Search for a target shear modulus among crystals that contain scandium

The question was which of 9 crystals that contain scandium had a shear modulus of 118.0 GPa, within 4.0 GPa. I calculated the shear modulus for one candidate at a time with PET-OMat-S in UPET. I started from the formation energy values that earlier calculations had produced for the candidates:

| candidate | formation energy (eV/atom) |
|---|---|
| Sc2TaNbN4 (P-6m2) | -1.6855 |
| ScZrGaAu (F-43m) | -0.5584 |
| ScTaPd2Pb2 (R3m) | -0.2672 |
| ScZn3Ag4 (Im-3m) | -0.0367 |
| Y3Sc4N7 (C2/m) | -1.8420 |
| YSc3InN5 (Cmcm) | -1.4231 |
| YSc2Al3N6 (C2/m) | -1.3024 |
| Y3Mg4Sc (Im-3m) | -0.0785 |
| Sc4InN5 (Immm) | -1.5013 |

I relied on a trend seen in earlier results for crystals that contain scandium: a higher formation energy mostly came with a lower shear modulus.

The search began with YSc2Al3N6, for which I got 112.9 GPa. The result was below the target, so the next candidate needed a lower formation energy. I chose YSc3InN5 (-1.4231 eV/atom), which gave 117.2 GPa. That was within the tolerance of the target, so this crystal was the one I was looking for.